Volume per atom of LaYHf2O7 (Imma) as a function of biaxial strain in the (100) plane

The aim is to find the biaxial strain in the (100) plane at which LaYHf2O7 (Imma) has a volume per atom of 13.218 Å³, within 0.020 Å³. The volume per atom is calculated with PBEsol in VASP 6.6.1. The available settings are limited to -1, -0.5, 0, +0.5 and +1 %.

The first run, at 0 %, gives 13.309 Å³. Given that stretching a crystal usually gives it more volume and that the present value is too high, the next run uses −1 %. Its result is 13.148 Å³. The last two runs, joined by a straight line, point to about −0.57 %. At −0.5 %, the nearest available setting, the result is 13.228 Å³. The result lies within the tolerance, so the search stops here.